CuBSe2 (I-42d): the pressure for a given lattice parameter a

The task is to find the pressure at which CuBSe2 (I-42d) has a lattice parameter a of 5.12 Å, within 0.01 Å. The calculations use PET-OMAD-S in UPET. Runs are possible only at 0, 3, 6 and 12 GPa.

At 3 GPa, the first calculation gives 5.20 Å. So far the value is too high. It is known that pressure usually shortens the lattice parameters. This points to 6 GPa as the next setting. The result is 5.16 Å. The direction was right, but the step was too small. The next run is at 12 GPa and gives 5.10 Å. The settings 6 GPa and 12 GPa are neighbours. The target 5.12 Å lies between their results. Neither result is within the tolerance. The closest is 12 GPa, with 5.10 Å. A straight line between the two results reaches 5.12 Å at about 10.0 GPa.